Target: a mean nearest-neighbour distance of 2.6495 Å for Ga4InSb5 (R3m), within 0.0008 Å, reached by adjusting the strain along [0001] under uniaxial stress. Each run is a PBEsol calculation in VASP 6.6.1. Calculations are possible at -1.5, -1, -0.5 and 0 % and at no other setting.

First, -1.5 % is tried, giving 2.6471 Å. So far the result is too low. It is known that stretching a crystal usually moves its atoms apart. The next setting was therefore -0.5 %, which gave 2.6552 Å.

The last two runs, joined by a straight line, point to about -1.20 %. At -1 %, the nearest available, 2.6510 Å is obtained. -1.5 % and -1 % are neighbouring settings. The target of 2.6495 Å lies between their results, but neither is within the tolerance. The closest is -1 %, with 2.6510 Å. Linear interpolation between the two results puts the target at about -1.19 %.